## Selecting from films that contain iron by net spin moment per atom

Problem: find one of 11 films that contain iron with a net spin moment per atom of 2.23 μB, allowing 0.05 μB. Calculations use WC in GPAW, one candidate at a time. All structures had been relaxed with PBEsol before these calculations were made. From earlier calculations, the candidates have the following density of states near the Fermi level:

| candidate | crystal structure | film | DOS within 0.2 eV of the Fermi level (states/eV per atom) |
|---|---|---|---|
| MnFe3(110) | P4/mmm | 7.8 Å | 1.184 |
| Fe2As(100) | P4/nmm | 8.9 Å | 0.944 |
| MnFe5(100) | C2/m | 3.4 Å | 1.406 |
| Fe2O3(0001) | R-3c | 6.6 Å | 0.809 |
| FeB(001) | Pnma | 5.9 Å | 0.602 |
| FeRu2Sn(110) | Heusler | 8.7 Å | 1.038 |
| Fe2Si(001) | I4/mmm | 4.4 Å | 1.089 |
| FeB4(010) | Pnnm | 7.9 Å | 0.333 |
| Fe5Co3Ru2(110) | – | 10 Å, Ru at the surface | 1.056 |
| Fe3Ni5Ru2(110) | – | 9 Å, Ru at the surface | 1.353 |
| FeCo2Ru(110) | – | 8 Å, Ru at the surface | 1.042 |

The choice is guided by a trend seen in earlier results for films that contain iron: a higher density of states near the Fermi level mostly comes with a larger net spin moment per atom.

The first candidate is Fe2As(100). Its net spin moment per atom comes out as 1.25 μB.

This is too low, so a crystal with a higher density of states near the Fermi level is tried next: Fe3Ni5Ru2(110), whose density of states near the Fermi level is 1.353 states/eV per atom. It gives 1.27 μB.

The result falls short of the target. We therefore choose MnFe5(100), whose density of states near the Fermi level is higher (1.406 states/eV per atom), and obtain 2.41 μB.

The search for a crystal with 2.23 μB ends without a match. The rule and the results so far place the required density of states near the Fermi level between 1.353 states/eV per atom and 1.406 states/eV per atom. No untried candidate has density of states near the Fermi level in this range. The closest of the computed values was that of MnFe5(100), namely 2.41 μB.